The task is to find, among 8 crystals that contain indium, a crystal with a band gap of 1.14 eV, within 0.05 eV. Candidates are calculated one at a time with PBE+D3 in GPAW. The geometries used here had been relaxed with PBEsol.

The candidates and their known mean atomic mass are as follows.

| candidate | structure | mean atomic mass (u) |
|---|---|---|
| MgIn2Sb | Cm | 93.93 |
| In2Cd | C2/m | 114.02 |
| InAlN2 | Cm | 42.45 |
| AlGaIn2S6 | P-6m2 | 51.87 |
| AlInO3 | R32 | 37.96 |
| In3AsP2 | Cmc2_1 | 80.22 |
| In2SbP | R3m | 95.59 |
| InAs | zinc blende | 94.87 |

As a guide, earlier data on crystals that contain indium show that the band gap is mostly smaller for those whose mean atomic mass is higher.

1. For MgIn2Sb, the first candidate, the band gap comes out as 0.00 eV.
2. The value lies below the target, so AlGaIn2S6, whose mean atomic mass is lower at 51.87 u, is calculated next. It gives 0.36 eV.
3. Too low. Moving to a lower mean atomic mass, the next candidate is AlInO3 (37.96 u), with a result of 2.57 eV.
4. From a straight line through the last two results, the target corresponds to a mean atomic mass of about 46.96 u. The nearest candidate left is InAlN2, with 42.45 u. It gives 1.16 eV.

This crystal therefore meets the criterion, and the search stops after four runs.